### Adjusting strain along [11-20] under uniaxial stress to reach a target mean nearest-neighbour distance for SiC (R-3m)

The task is to find the strain along [11-20] under uniaxial stress at which SiC (R-3m) has a mean nearest-neighbour distance of 1.7575 Å, to within 0.0005 Å. I use PBE in the unnamed code for the runs. Runs are possible at -1.6, -0.8, 0, +0.8 and +1.6 %, and at no settings outside this list.

My first run is at 0 % and gives 1.7614 Å. So far the result has been too high. Stretching a crystal usually moves its atoms apart, which is why I chose -1.6 % for the next run. The result was 1.7532 Å. A straight line through the last two runs reaches the target at about -0.76 %. The nearest available setting is -0.8 %, which gives 1.7572 Å. The value is within the tolerance, which completes the search in three runs.

All runs described so far are summarized below, listed in the order they were made.

```
strain (%)  mean nearest-neighbour distance (Å)
0                                        1.7614
-1.6                                     1.7532
-0.8                                     1.7572
```